**Searching crystals that contain germanium for a target maximum zone-centre phonon frequency without LO shift**

This search looks for a maximum zone-centre phonon frequency without LO shift of 293.75 cm⁻¹, within 30.00 cm⁻¹, among 12 crystals that contain germanium, calculating one candidate at a time with PET-OMat-S in UPET 0.3.1. From earlier calculations, the candidates have the following volumes per atom:

```
candidate  structure  volume per atom (Å³)
SiGe2           C2/m                22.545
CoWGe          P-62m                13.518
CaAl2GeO6      Fm-3m                10.523
Mo3Si4Ge2       C2/m                14.149
Ti5NiGeSn       Amm2                16.464
YNi2Ge2       I4/mmm                16.160
Cd7Ge         P4/mmm                22.628
CdGeN2          P3m1                14.026
PtW2Ge5       P4/mmm                16.381
Pd8Si5Ge3         Cm                15.670
Ge5Pb           C2/m                26.810
ZrSi4GeN8         Pm                12.028
```

For crystals that contain germanium, earlier results show volume per atom and maximum zone-centre phonon frequency without LO shift mostly moving in opposite directions. A larger volume per atom therefore points to a lower maximum zone-centre phonon frequency without LO shift.

Candidate one is Mo3Si4Ge2, at 396.43 cm⁻¹.

This is too high, so the next candidate has a larger volume per atom: Pd8Si5Ge3, at 15.670 Å³. It gives 346.72 cm⁻¹.

A linear estimate gives a volume per atom of about 17.291 Å³ for the target. Among those left, Ti5NiGeSn with 16.464 Å³ is closest, and its value is 284.63 cm⁻¹.

The search ends here. This crystal meets the target of 293.75 cm⁻¹.